Which of the crystals of four elements has the elastic constant C13 we need

Out of 10 crystals of four elements, we want the one with an elastic constant C13 of 72 GPa within 4 GPa. The elastic constant C13 comes from MACE-MPA-0+D3(BJ) calculations in MACE, done candidate by candidate.

For each candidate, the volume per atom is known from earlier calculations and is given in the following table.

| candidate | structure | volume per atom (Å³) |
|---|---|---|
| Ga4In3Sb4As3 | R3m | 28.68 |
| LaLuAl2O6 | P4/mmm | 10.25 |
| Au2HgSiTe4 | I-42m | 30.53 |
| SrSc2B2O7 | R32 | 16.69 |
| GePbAsP | R3m | 28.85 |
| Y2Sc2AlN5 | R-3m | 11.87 |
| BaLi2Ta2O7 | I4/mmm | 12.30 |
| Ga3B2SbAs4 | R3m | 19.69 |
| ScAlIn2O6 | R3 | 11.45 |
| Sc2Al2InN5 | I4/mmm | 10.57 |

A useful guide for crystals of four elements: in earlier results, a larger volume per atom mostly came with a lower elastic constant C13. We choose candidates with this in mind.

Our first calculation is for ScAlIn2O6: 109 GPa.

The result is above the target. We move to a larger volume per atom and pick Ga3B2SbAs4 (19.69 Å³), which gives 63 GPa.

From the two latest results, a straight line gives a volume per atom of roughly 18.08 Å³. Among those left, SrSc2B2O7 is nearest with 16.69 Å³, and its result is 52 GPa.

The result for SrSc2B2O7 moved away from the target, against the rule of thumb, so the volume per atom is not all that counts. We carry on with the search. Since we fell short, we look for a smaller volume per atom. BaLi2Ta2O7, at 12.30 Å³, gives 73 GPa.

The result lies within the tolerance, so this crystal is the one we wanted.